The aim is to find the biaxial strain in the (010) plane at which the volume per atom of MgCdF4 (Cmmm) equals 13.81 Å³ to within 0.06 Å³. Calculations were performed with PBEsol in Quantum ESPRESSO. The computed settings are restricted to -3, -1.5, 0, +1.5 and +3 %.

A first run was made at 0 %. It gives 13.14 Å³. It is known that stretching a crystal usually gives it more volume. As the value so far is too low, the next run used +1.5 % and yielded 13.45 Å³.

A linear estimate based on the last two runs gives about +3.2 %. Of the available settings, +3 % is closest. It yields 13.78 Å³. This meets the target within the tolerance, so the search terminates.